# Tuning the transverse strain of ZrHf2NbO8 (P-4m2) by strain along [110] under uniaxial stress

We look for the strain along [110] under uniaxial stress that brings the transverse strain of ZrHf2NbO8 (P-4m2) to 0.41 %, to within 0.04 %, with r2SCAN calculations run in VASP. Calculations are limited to the settings -1.5, -0.75, +0.75 and +1.5 %.

We start at +0.75 % and obtain -0.17 %. The value so far is too low. Since a crystal that is stretched in one direction usually shrinks across it, the next setting is -0.75 %, which gives 0.19 %. A straight line through the last two runs reaches the target near -1.67 %. The nearest available setting is -1.5 %, which gives 0.39 %. That meets the target 0.41 % within the tolerance. Search complete after three runs.